### Picking one of the films with (010) faces by its ionisation energy

This section searches 9 films with (010) faces for one with an ionisation energy of 5.91 eV. A deviation of 0.07 eV is allowed. Each candidate is calculated separately with WC in SIESTA. The structures used here come from an earlier relaxation with PBE.

Earlier calculations provide the band gap of all candidates. These values are listed below.

```
candidate	crystal structure	film	band gap (eV)
BaAl2Si2(010)	Pnma	8.5 Å	0.42
ZrHfO4(010)	Cmmm	13.8 Å	3.37
NaCuO2(010)	C2/m	6.9 Å	0.42
AlInCu2O4(010)	C2/m	4.6 Å	0.43
Bi4PClO4(010)	C2/m	7.8 Å	1.00
K2Au2GeSe4(010)	Fddd	14.0 Å	1.41
YSc3Al2In3N9(010)	–	7 Å, Al at the surface	0.75
CsPbI3(010)	Pnma	4.9 Å	3.13
Si2Sn(010)	Imm2	12.4 Å, H-capped	0.56
```

We use a trend to guide the search. For films with (010) faces, earlier results link a larger band gap to a higher ionisation energy in most cases.

I started with ZrHfO4(010). The calculation gives 7.28 eV.

Since the value is too high, the search moves to a smaller band gap. The next candidate is Bi4PClO4(010), with 1.00 eV. It gives 4.48 eV.

The result falls short of the target. The next crystal needs a larger band gap. CsPbI3(010) fits this with 3.13 eV. Its result is 5.86 eV.

The target of 5.91 eV is met within the tolerance. The search over crystals took three runs.